Among 11 crystals of space group P4/mmm that contain oxygen, the aim was to find one with an elastic constant C33 of 532 GPa within 10 GPa. The elastic constant C33 was calculated for one candidate at a time with MACE-MPA-0 in MACE.

Values of the formation energy from earlier calculations are given for all candidates in the table that follows.

```
candidate   formation energy (eV/atom)
BaAl2PbO6                      −2.3053
InAgO                          −0.3066
BaPbSO2                        −1.3962
RuPbSO2                        −0.5927
YCd4SbS2O2                     −0.8463
SrZrSeO2                       −2.5856
PdGeO2                         −0.4807
InSb2BrO4                      −1.4802
Sr3HfSn2O9                     −2.7358
CsLiNb2O6                      −2.3910
HfNbO4                         −3.0389
```

For crystals of space group P4/mmm that contain oxygen, previous results indicated that a higher formation energy was mostly accompanied by a lower elastic constant C33. This trend was used to choose the next candidate. A first calculation for InSb2BrO4 yielded an elastic constant C33 of 68 GPa. The next candidate, HfNbO4, was chosen for its lower formation energy of −3.0389 eV/atom, because the previous value was too low. It gave 535 GPa. This crystal met the requirement, and the search ended after two runs.